Locating the share of Zn replaced by Hg at which ZnCd3S4 (Cm) attains a given volume per atom

The aim of this series is to determine at which share of Zn replaced by Hg the volume per atom of ZnCd3S4 (Cm) reaches 25.17 Å³, within 0.09 Å³. Calculations with PET-OMat-S in UPET are used to answer this. The available settings are limited to 0, 33.3, 66.7 and 100 %, and calculations at intermediate values are not possible.

The initial run was made at 66.7 % and produced 25.75 Å³.

The result lies above the target. Since one run alone does not indicate the direction of change, a further calculation was performed at 33.3 %. It gave 25.16 Å³.

This value agrees with the target of 25.17 Å³ within the tolerance, and the search ends here.